**Finding the strain along [001] under uniaxial stress that gives Ti4NiPt3Si8 (Pm) a chosen uniaxial stress**

Using the unnamed code with PBE, we search for the strain along [001] under uniaxial stress at which Ti4NiPt3Si8 (Pm) reaches a uniaxial stress of −1.467 GPa, within 0.200 GPa. Calculations are available only at the following settings: -2, -1, +1 and +2 %.

A first run at −2 % yields −2.766 GPa.

The value so far is too low. Since more stretching needs more tensile stress, the next setting should lie on the side this indicates, so we try −1 %. It gives −1.339 GPa.

The result lies within the tolerance, so no further runs are needed.

An interpolation between the runs places a value of exactly −1.467 GPa at roughly −1.09 %.